At what pressure does the volume per atom of MgGeO3 (C2/c) come to 11.064 Å³ within 0.040 Å³? I determined this with rigid-ion Morse calculations in LAMMPS 22 Jul 2025. The available runs cover 0, 1.5, 3, 4.5 and 6 GPa and nothing in between.

My first calculation is at 6 GPa. It gives 10.762 Å³. At this point the value was too low, and it is known that pressure lowers the volume per atom. Following that, I tried 4.5 GPa, which gave 10.891 Å³. By a linear estimate from the last two runs, the target lies near 2.5 GPa. I run the closest available setting, 3 GPa, and get 11.041 Å³. This lies close enough to the target of 11.064 Å³, and I stopped after three runs.